Calculations with PBEsol in VASP are used to find the biaxial strain in the (10-10) plane at which the density of MgCO3 (R-3c) equals 2.946 g/cm³ to within 0.005 g/cm³. Only the settings -0.8, 0, +0.8 and +1.6 % were available for the runs.

With 0 % as the first setting, the result is 3.016 g/cm³. It is known that stretching a crystal usually lowers its density. With the present value too high, the next run therefore uses +0.8 %, which yields 2.982 g/cm³. A straight line through the last two runs reaches the target at about +1.65 %. The nearest available setting is +1.6 %, and it gives 2.948 g/cm³. Since this result is close enough to the target of 2.946 g/cm³, the search ends.